Which of 12 crystals of space group P4/mmm has a Young's modulus of 146 GPa, within 9 GPa? The Young's modulus is calculated with SevenNet-l3i5 in SevenNet 0.13.0, one candidate at a time.

Earlier calculations already provide the mean nearest-neighbour distance for each candidate. These values are:

```
candidate	mean nearest-neighbour distance (Å)
HfTiCN	2.207
Sr3Hf2NbO9	2.225
Ti2MnCo	2.574
BaSrZr2O6	2.278
Ba2TaAlO6	2.154
Ni9PdPt2	2.577
CaSn2Pb	3.427
Cr6PdRuN2	2.065
TiAlCo2	2.527
KNaTa2O6	2.162
KCuCl2	2.886
Sn2TeS	3.059
```

Earlier results for crystals of space group P4/mmm show that those with a larger mean nearest-neighbour distance mostly have a lower Young's modulus. This guides the choice of candidates. For KCuCl2, the first candidate, the Young's modulus comes out at 32 GPa. That is too low, so a crystal with a smaller mean nearest-neighbour distance comes next: Ti2MnCo, with a mean nearest-neighbour distance of 2.574 Å. It gives 147 GPa. With this result the crystal in question is found, after two runs.